This report tracks a search: we vary the biaxial strain in the (100) plane for InCuPI (I2_12_12_1) until its in-plane stress reaches 1.5 GPa within 0.2 GPa, calculating with LDA in SIESTA. At present the workflow accepts just the settings -3, -1.5, +1.5 and +3 %.

Our first run uses +1.5 % and returns 0.7 GPa. The last run leaves the value too low. It is known that more stretching needs more tensile stress. Accordingly, the next run takes +3 %, giving 1.4 GPa. This falls within the tolerance, which completes the search in two runs.